The aim is to find, among 9 films with (001) faces that contain silicon, a crystal whose work function is 3.0 eV within 0.1 eV. We use PBEsol in VASP and calculate one candidate at a time. For each candidate the mean nearest-neighbour distance is already known from earlier calculations:

```
candidate      crystal structure                     film  mean nearest-neighbour distance (Å)
Mg6SiGe2(001)               Immm                    6.7 Å                                2.721
NbPdSi(001)                 Pnma                   11.1 Å                                2.501
Ti2MoSi6(001)               C222                    6.5 Å                                2.550
TiSiGe(001)                 C2/c                    6.5 Å                                2.569
CoRuSiGe(001)               P2_1                    4.7 Å                                2.318
BaPtSi(001)                    –  10 Å, Pt at the surface                                2.593
ReSi(001)                  P2_13                    4.8 Å                                2.401
TiTaSi(001)                    –   7 Å, Ta at the surface                                2.576
Co2PtSi6(001)               Immm                    5.7 Å                                2.278
```

Among films with (001) faces that contain silicon, a larger mean nearest-neighbour distance has in earlier results mostly gone with a smaller work function, and we use this to pick the next candidate.

The search begins with CoRuSiGe(001). Its calculated work function is 4.8 eV.

Since the value is too high, we move to BaPtSi(001), which has a larger mean nearest-neighbour distance (2.593 Å). The result is 3.0 eV.

This is the crystal we were after, which ends the search after two runs.